Finding the strain along [001] under uniaxial stress at which LiI (rock salt) reaches a set minimum direct gap

Sought is the strain along [001] under uniaxial stress that brings the minimum direct gap of LiI (rock salt) to 4.347 eV, to within 0.003 eV, as calculated with PBEsol in ABINIT 10.8.3. Only the following settings are available: -2, -1, 0, +1 and +2 %.

To begin, -2 % is tried, giving 4.355 eV.

Result of the first run: too high, at an extreme setting. That leaves the settings on one side only. Next: 0 %, which gives 4.338 eV.

Drawing a straight line through the last two results puts the target at about -1.1 %, so -1 % is run next and gives 4.347 eV.

The search therefore ends here, after three runs, with a result close enough to 4.347 eV.